## Searching sheets that contain hafnium for a chosen ionisation energy

The aim is to find, among 13 sheets that contain hafnium, a crystal with an ionisation energy of 6.55 eV, allowing 0.04 eV. Calculations with rev-vdW-DF2 in CP2K are done for one candidate after another. Earlier calculations provide the mean nearest-neighbour distance for all of the candidates, summarised in the table that follows.

```
candidate           form  mean nearest-neighbour distance (Å)
ZrHf3SeS7   single layer                                2.554
HfPtS4          2 layers                                2.437
HfS3        single layer                                2.346
ZrHf3Se8        2 layers                                2.683
ZrHfO4          2 layers                                2.094
ZrHfSe4     single layer                                2.684
ZrHf3S8         2 layers                                2.535
Hf3SeS5     single layer                                2.556
ZrHf3Se5S3  single layer                                2.603
HfS2            4 layers                                2.542
ZrHfTiSe6       2 layers                                2.614
HfTiSe2S2   single layer                                2.504
Hf3TiSe8    single layer                                2.627
```

The choice of candidates is guided by earlier results for sheets that contain hafnium, in which a larger mean nearest-neighbour distance usually came with a lower ionisation energy.

A first calculation on ZrHf3Se8 yields 5.77 eV. As the value is too low, the next candidate should have a smaller mean nearest-neighbour distance. For ZrHf3S8, with 2.535 Å, the calculation gives 6.60 eV. A straight line through the last two results puts the target at a mean nearest-neighbour distance of about 2.544 Å. Among the remaining candidates, HfS2 comes nearest, at 2.542 Å, and it gives 6.58 eV. Since this result falls within the tolerance, this is the crystal that was sought, found after three runs.